The strain along [0001] under uniaxial stress is varied until the band gap of Si4SnC5 (P3m1) lies within 0.02 eV of 0.78 eV. The band gap is obtained with PBEsol in VASP. Only the settings -2, -1, 0, +1 and +2 % are available for calculation.

A first calculation at 0 % gives 0.88 eV. This is above the target. Since one run gives no direction, a second is made at −2 %. The result is 1.02 eV. Drawing a straight line through the last two runs gives about +1.4 %. At +1 %, the nearest available setting, the result is 0.81 eV. The last step moved toward the target without reaching it. Going further, the run at +2 % gives 0.73 eV. The settings +1 % and +2 % are neighbours among those available. The target of 0.78 eV lies between their results. Neither result is within the tolerance. The closer one comes from +1 %, with 0.81 eV. A straight line between the two results reaches the target at about +1.4 %.